Using HSE06 in VASP, we search for the strain along [001] under uniaxial stress at which the band gap of Al4SbAs2P (Pm) equals 1.361 eV within 0.007 eV. Before these calculations, all structures had been relaxed with PBEsol. The available settings are limited to 0, +0.8, +1.6 and +2.4 %.

The first result, at 0 %, is 1.388 eV. Result of the first run: too high, at the end of the range of settings. The search therefore continues on the one remaining side, with +1.6 %, which gives 1.345 eV. By a straight line through the last two points, the target lies near +1.00 %. At +0.8 %, the closest available, the result is 1.382 eV. The target of 1.361 eV lies between the results for +0.8 % and +1.6 %, which are neighbouring settings, but neither result is within tolerance. The closest is +1.6 %, with 1.345 eV. A straight line between the two results reaches the target at about +1.25 %.

Summary of all runs so far, in the order they were made:

```
strain (%)	band gap (eV)
0	1.388
1.6	1.345
0.8	1.382
```